For NdZnSbO (P4/nmm), we look for the biaxial strain in the (001) plane that brings the strain normal to the plane to 1.86 %, allowing a deviation of 0.20 %, and we do so by running LDA calculations in VASP 6.6.1. Here the choice is limited: a run can be performed at -1.5, -0.75, +0.75 and +1.5 %, and at no other setting.

The first run, at +1.5 %, gives −1.73 %. We know that a crystal that is stretched in a plane usually gets thinner across it. With the current value too low, this points us toward +0.75 %, and the run there gives −0.86 %. A straight line through the last two runs reaches the target at about −1.59 %. The nearest available setting is −1.5 %, which gives 1.73 %. That falls within the tolerance, so no further runs are needed, and the search is complete after three runs.